Exercise: matching a band gap within a set of films that contain lithium

Using VASP and PBEsol, the band gap of 9 films that contain lithium is calculated candidate by candidate until one reaches 1.80 eV within 0.20 eV.

For each candidate, the mean nearest-neighbour distance from earlier calculations is listed here.

```
candidate,crystal structure,film,mean nearest-neighbour distance (Å)
LiF(001),–,"10 Å, Li at the surface",1.9885
LiSbTe2(10-10),P-3m1,3.7 Å,2.9195
LiMgN(101),P4_2/mmc,5.8 Å,2.0832
LiHg(110),CsCl type,6.9 Å,2.7983
LiBO2(010),P2_1/c,10.9 Å,1.4917
Li4TaAlO6(010),Amm2,5.2 Å,1.8504
LiInSe2(010),Pna2_1,12.6 Å,2.5218
Na2LiSbO4(11-20),P-6m2,9.0 Å,1.9951
RbLiF2(001),C2/c,3.9 Å,1.9934
```

Among films that contain lithium, earlier results show that the band gap is mostly smaller where the mean nearest-neighbour distance is larger. This rule guides the search.

A first calculation on LiF(001) returns 6.95 eV.

Too high, then. Next is LiSbTe2(10-10), whose mean nearest-neighbour distance of 2.9195 Å is larger, and it yields 0.00 eV.

From a linear estimate, the target corresponds to a mean nearest-neighbour distance near 2.6784 Å. The closest remaining crystal is LiHg(110), at 2.7983 Å, and its result is 0.00 eV.

As the value falls short of the target, the next candidate should have a smaller mean nearest-neighbour distance. This is LiInSe2(010), at 2.5218 Å, which gives 1.83 eV.

Since this crystal meets the target, the search is complete after four runs.